The question here is which thickness of a film with (001) faces gives Ag (fcc) a work function of 4.582 eV, within 0.010 eV. We calculate the work function with PBEsol, using Quantum ESPRESSO 7.5. Our runs are limited to the settings 4.1, 6.2, 8.2 and 10.3 Å.

The first run, at 10.3 Å, gives 4.325 eV.

I start at one end of the range, and the result falls short. This leaves settings on one side only. With 8.2 Å, the value becomes 4.348 eV.

We keep the direction of the last step and go further, to 6.2 Å, where we get 4.490 eV.

The direction is right but the step is too small. At 4.1 Å, further along, the result is 4.581 eV.

The search stops here, with four runs in total, because this value matches 4.582 eV closely enough.